**Determination of the pressure yielding a specified lattice parameter a for C (P6_3/mmc)**

Calculations with LDA in SIESTA 5.4.2 were used to find the pressure at which C (P6_3/mmc) attains a lattice parameter a of 2.4578 Å, within 0.0008 Å. The settings available for the runs are limited to 0, 2, 4 and 8 GPa.

Initially, a value of 2.4690 Å was obtained at 2 GPa. Because pressure usually shortens the lattice parameters, a value that is too high indicates on which side the next setting should lie. Accordingly, 4 GPa was tried, with a result of 2.4651 Å. By a linear estimate, the target is reached at about 7.7 GPa. The run at the nearest setting, 8 GPa, yielded 2.4580 Å. The target of 2.4578 Å was thus met within the tolerance, and no further runs were made.